The aim is to find, among 10 crystals with the half-Heusler structure, one whose longitudinal speed of sound equals 5.8 km/s within 0.1 km/s. Candidates are calculated one at a time with PET-OMAD-S, using UPET. Values of mean nearest-neighbour distance for all candidates, known from earlier calculations, are collected in the table below.

| candidate | mean nearest-neighbour distance (Å) |
|---|---|
| CaAuBi | 2.9621 |
| TiIrSb | 2.6495 |
| LiMgSn | 2.7554 |
| MgAgSb | 2.8014 |
| LiGaSi | 2.5324 |
| CaAuAs | 2.8077 |
| CaAuSb | 2.9027 |
| ScAuGe | 2.6835 |
| InTlPt | 2.7992 |
| MgPtSb | 2.7172 |

Earlier results for crystals with the half-Heusler structure show that those with a larger mean nearest-neighbour distance mostly have a lower longitudinal speed of sound. This guides the choice of candidates.

CaAuSb is calculated first and gives a longitudinal speed of sound of 3.6 km/s.

Being below the target, the result calls for a smaller mean nearest-neighbour distance. The next candidate, LiGaSi at 2.5324 Å, gives 5.8 km/s.

The search is thus complete after two runs, with this crystal as the result.